Among 8 crystals with the Heusler structure that contain palladium, we want the one whose Fermi velocity lies within 0.2 ×10⁵ m/s of 3.5 ×10⁵ m/s. We calculate the Fermi velocity for one candidate at a time with PBE, using FLEUR MaX-R8.1. Structural relaxation was done separately, with PBEsol, ahead of the calculations reported here. For each candidate the mean atomic mass is known in advance. The values are as follows.

```
candidate,mean atomic mass (u)
TiHgPd2,115.32
AuPd2Ge,120.61
TiPd2Ir,113.23
LiPd2Ge,73.10
TiZnPd2,81.52
CaHoPd2,104.46
LiGa2Pd,63.20
Ni2PdSn,85.63
```

Earlier results for crystals with the Heusler structure that contain palladium show that those with a higher mean atomic mass mostly have a lower Fermi velocity. We use this to guide the choice of the next candidate. Run 1: TiPd2Ir, giving 2.8 ×10⁵ m/s. To bring the value up toward the target, we try a lower mean atomic mass. CaHoPd2, at 104.46 u, gives 0.4 ×10⁵ m/s. The rule of thumb failed for CaHoPd2, whose result moved away from the target. Mean atomic mass is only part of the picture, and the search goes on. Since the value is too low, the next choice is TiZnPd2, whose mean atomic mass of 81.52 u is lower. It yields 3.6 ×10⁵ m/s. TiZnPd2 meets the target with 3.6 ×10⁵ m/s.